For Hf2NbN3 (I4/mmm), the strain along [001] under uniaxial stress is varied until the mean nearest-neighbour distance reaches 2.1997 Å, within 0.0020 Å. Each value comes from PBEsol in VASP. The calculations can be run at -2.4, -1.2, 0, +1.2 and +2.4 % and at no other settings.

We start at +1.2 % and obtain 2.1952 Å. The current result is too low, and stretching a crystal usually moves its atoms apart. The search therefore moves to +2.4 % and obtains 2.1993 Å. This meets the target of 2.1997 Å within tolerance, and the search ends after two runs in total.